The question here is which strain along [1-100] under uniaxial stress gives AlInP2 (P3m1) a minimum direct gap of 1.942 eV, within 0.009 eV. I calculated it with HSE06@PBE in GPAW 26.7.0. All structures come from an earlier relaxation with PBEsol. I have 0, +1, +2 and +3 % to choose from when setting up runs, and nothing in between.

Starting at 0 %, I get 2.124 eV. The next run uses +2 % and gives 2.012 eV. I chose it because the first run, made at the extreme setting, gave a result that was too high, so only settings on one side were left. The linear estimate from the last two points is about +3.2 %. I ran the closest available setting, +3 %, and got 1.944 eV. This meets the target of 1.942 eV within the tolerance, and I stopped after three runs.